There are 13 crystals of the NiAs type to choose from. The aim is a shear modulus of 53 GPa, within 6 GPa. Candidates are calculated one after the other with PBEsol in the unnamed code.

The table below gives the formation energy for each candidate. These values come from earlier calculations.

\begin{tabular}{lr}
\hline
candidate & formation energy (eV/atom) \\
\hline
SmY & 0.0175 \\
AlI & -0.0663 \\
AuSn & -0.2099 \\
SiSn & 0.3152 \\
PdSi & -0.4645 \\
ThSi & -0.3200 \\
AuBi & -0.0630 \\
AlN & -1.2049 \\
AuPb & -0.0732 \\
PdGe & -0.3976 \\
MoP & -0.7098 \\
MoAs & -0.2522 \\
GeSn & 0.1429 \\
\hline
\end{tabular}

Within crystals of the NiAs type, crystals with a higher formation energy mostly show a lower shear modulus. This comes from earlier results. It guides which candidate we try.

1. First, AlN is calculated. Its shear modulus is 188 GPa.
2. The value lies above the target. So the next candidate should have a higher formation energy. We take ThSi, whose formation energy is -0.3200 eV/atom. The result is 26 GPa.
3. Drawing a straight line through the two latest results gives a formation energy of about -0.4675 eV/atom. The nearest candidate left is PdSi, with a formation energy of -0.4645 eV/atom. Its result is 33 GPa.
4. A straight line through the last two results puts the target at a formation energy of about -0.8774 eV/atom. Among the remaining candidates, MoP comes nearest, at -0.7098 eV/atom. It gives 154 GPa.

The closest result of the search was 33 GPa, found for PdSi. By the guiding rule and the values obtained, the wanted formation energy lies between -0.7098 eV/atom and -0.4645 eV/atom. None of the untried candidates reaches that range. The search ends at this point.